**Screening crystals of space group P4/nbm for a target volume per atom**

The question is which of 14 crystals of space group P4/nbm has a volume per atom of 12.1 Å³, within 0.6 Å³. The volume per atom is calculated with PBEsol in Quantum ESPRESSO, one candidate after the other. The table lists the mean atomic mass of each candidate. These values are already known.

| candidate | mean atomic mass (u) |
|---|---|
| ZrHfO4 | 55.62 |
| YNbO4 | 40.97 |
| MnNiCl4 | 42.57 |
| AlGa4 | 61.17 |
| ZrHfS4 | 66.33 |
| Ga4In | 78.74 |
| MnNiBr4 | 72.21 |
| LaIn6 | 118.26 |
| Ga4Pb | 97.22 |
| ZrSiO4 | 30.55 |
| ZrTiO4 | 33.85 |
| MnNiF4 | 31.60 |
| ZrGeO4 | 37.98 |
| PtPb4 | 204.78 |

The choice follows a trend seen in earlier results for crystals of space group P4/nbm. When the mean atomic mass is higher, the volume per atom is mostly larger too.

Candidate 1 is PtPb4, with a result of 26.5 Å³. Too high. We pick a candidate with a lower mean atomic mass, Ga4Pb (97.22 u). The result is 21.4 Å³. This is too high. So a crystal with a lower mean atomic mass is next: ZrSiO4, with 30.55 u. It gives 9.7 Å³. A straight line through the last two results points to a mean atomic mass of about 44.23 u. So MnNiCl4, with 42.57 u, is next. This gives 19.1 Å³. Linear estimate: a mean atomic mass of about 33.62 u. Nearest remaining candidate: ZrTiO4 (33.85 u). Result: 10.4 Å³. Below the target, so we move to a higher mean atomic mass. YNbO4 has 40.97 u and gives 11.9 Å³. This is the one that was looked for. The search stops after six runs.